Choosing the strain along [0001] under uniaxial stress for NbSeS (P-6m2) to reach a set transverse strain

For NbSeS (P-6m2), the aim is a transverse strain of -0.091 % within 0.020 %. The strain along [0001] under uniaxial stress is varied, and each setting is calculated with LDA in SIESTA. The available settings for this search are -3, -1.5, +1.5 and +3 %, so the answer has to be taken from these alone.

A first calculation at -3 % gives a value of 0.295 %.

Because a crystal that is stretched in one direction usually shrinks across it, a result that is too high tells us which side of the range to try next. We therefore choose +1.5 % and obtain -0.098 %.

The search is therefore complete after two runs.